**Using biaxial strain in the plane normal to [001] to steer BeSe (zinc blende) toward a chosen shortest interatomic distance**

This search concerns BeSe (zinc blende): which biaxial strain in the plane normal to [001] gives a shortest interatomic distance of 2.236 Å, within 0.001 Å? Each run is a PBE calculation in the unnamed plane-wave code. The settings available for the runs are -1.5, -1, -0.5 and 0 %, and no others.

First setting: 0 %. Result: 2.242 Å. Our value is too high, and stretching a crystal usually moves its atoms apart. The search therefore moves to -0.5 %, where we get 2.237 Å. The result matches the target within the tolerance, so we stop here.